In this part we want to find which of 13 crystals that contain lanthanum has a density of states near the Fermi level of 0.488 states/eV per atom, within 0.030 states/eV per atom. The density of states near the Fermi level is calculated for one candidate at a time with r2SCAN in VASP. Before these calculations, the crystal structures had been relaxed with PBEsol. We already have the mean atomic mass for all candidates. It is given in the following table.

| candidate | structure | mean atomic mass (u) |
|---|---|---|
| LaAlGe | I4_1md | 79.51 |
| KLaHfNbO6 | F-43m | 54.54 |
| LaGdSi4 | I-4m2 | 68.08 |
| La2Ni2I | P-6m2 | 104.42 |
| LaNbCoAu | Amm2 | 121.93 |
| La2TiGaO6 | P4/mmm | 49.14 |
| La2Sc2SiGe | I4mm | 78.07 |
| LaReBiSb | I4/mmm | 163.97 |
| LaAl2 | cubic Laves | 64.29 |
| LaRu2BiO6 | P4/mmm | 64.60 |
| La2AlFeO6 | P4/mmm | 45.66 |
| LaFeGe3 | I4mm | 82.53 |
| LaCoCuGe2 | I-4m2 | 81.33 |

For crystals that contain lanthanum, a higher mean atomic mass usually goes along with a higher density of states near the Fermi level, based on earlier results. This helped us choose the next candidate.

We started with LaReBiSb, which gives 0.676 states/eV per atom. The result is too high. LaNbCoAu, with a mean atomic mass of 121.93 u, is a candidate with a lower mean atomic mass, and it gives 0.779 states/eV per atom. For LaNbCoAu, the result moved away from the target, against the rule of thumb, so the mean atomic mass is not all that counts. We carried on with the search. Being too high, the result points towards a lower mean atomic mass. The choice falls on LaFeGe3 (82.53 u), which gives 0.470 states/eV per atom. Since this is within the tolerance of the target, we can stop here.